**Target lattice parameter a for SnPb2Se3 (I4/mmm): a search over the pressure**

At which pressure does the lattice parameter a of SnPb2Se3 (I4/mmm) come to 4.2267 Å, within 0.0050 Å? I answered this with calculations using rSCAN in VASP 6.6.1. Only 0, 1, 2 and 4 GPa can be used as settings.

The first run, at 0 GPa, gives 4.3251 Å. At this point the result was too high. It is known that pressure usually shortens the lattice parameters, so the next run used 2 GPa and gave 4.2747 Å. A straight line through the last two runs reaches the target at about 3.9 GPa. The nearest available setting is 4 GPa, which gives 4.2290 Å. The value is within the tolerance, so the search was complete after three runs.